The question addressed is which biaxial strain in the (100) plane gives Zr2Hf2NbC3N2 (Imm2) a mean nearest-neighbour distance of 2.19 Å to within 0.01 Å. The answer comes from a series of r2SCAN calculations in VASP 6.6.1. Calculations are limited to a fixed set of settings, namely -4.5, -3, -1.5 and 0 %.

A first calculation at −3 % yields 2.22 Å.

It is known that stretching a crystal usually moves its atoms apart. With the value so far too high, the workflow continues on the side this indicates and calculates −4.5 %, which yields 2.18 Å. The value is close enough to the target, and the workflow ends the search at this point.